The surface energy across films with (111) faces: a search for one value

We search 13 films with (111) faces for a surface energy of 1.950 J/m², within 0.050 J/m², calculating one candidate at a time with PBEsol in VASP.

From earlier calculations, each candidate has the following mean nearest-neighbour distance:

```
candidate   crystal structure    film  mean nearest-neighbour distance (Å)
Cu3Pt(111)         Cu3Au type  10.6 Å                                 2.57
GaNi3(111)         Cu3Au type   4.1 Å                                 2.42
Ni3Ge(111)         Cu3Au type   4.1 Å                                 2.44
InPt3(111)         Cu3Au type   4.6 Å                                 2.74
ZnAg3(111)         Cu3Au type   6.9 Å                                 2.81
MnNi3(111)         Cu3Au type   6.1 Å                                 2.45
CuAu3(111)         Cu3Au type   4.6 Å                                 2.69
NiAs2(111)           fluorite  13.4 Å                                 2.48
Mg2Si(111)       antifluorite   3.7 Å                                 2.70
LiAu3(111)         Cu3Au type   4.6 Å                                 2.79
CaCd3(111)         Cu3Au type   7.9 Å                                 3.11
Ti2Ni(111)       antifluorite  10.0 Å                                 2.48
In2Pt(111)       antifluorite  11.0 Å                                 2.74
```

Earlier results for films with (111) faces show that those with a larger mean nearest-neighbour distance mostly have a lower surface energy. We use this to guide the choice.

For Ni3Ge(111), our first candidate, the surface energy is 1.880 J/m².

We need a higher value, so we choose GaNi3(111), with a smaller mean nearest-neighbour distance of 2.42 Å. Its result is 1.961 J/m².

This is the crystal we are looking for, so the search stops here.